# Search among crystals of space group Pm for a given formation energy

One candidate at a time, LDA calculations in SIESTA 5.4.2 give the formation energy of 12 crystals of space group Pm, until one reaches -0.40 eV/atom within 0.04 eV/atom.

Earlier calculations provide the mean nearest-neighbour distances below for the candidates.

| candidate | mean nearest-neighbour distance (Å) |
|---|---|
| Nb2Bi2Te3Se5 | 2.668 |
| NiPdIr2Ge4 | 2.417 |
| Mg2ZnCdS3O | 2.170 |
| Cs5RbAu2Ge8 | 2.900 |
| Sb4Te2Se3S | 2.894 |
| WMo3Te8 | 2.735 |
| Li2H2SeO | 1.477 |
| PdPt3Si4 | 2.418 |
| TiPt7Si5Ge3 | 2.452 |
| CoPtSi2 | 2.291 |
| TaWTe2S2 | 2.523 |
| Sb2TeSeS | 2.852 |

Earlier results for crystals of space group Pm show that those with a larger mean nearest-neighbour distance mostly have a higher formation energy, which guides the choice.

The formation energy of WMo3Te8, the first candidate, comes out as -0.17 eV/atom.

Too high, so we move to a smaller mean nearest-neighbour distance: TaWTe2S2, with 2.523 Å, gives -0.68 eV/atom.

A linear estimate from the last two results gives a mean nearest-neighbour distance of about 2.639 Å. The closest remaining candidate, Nb2Bi2Te3Se5 at 2.668 Å, yields -0.39 eV/atom.

This lies within tolerance, so this crystal is the one sought.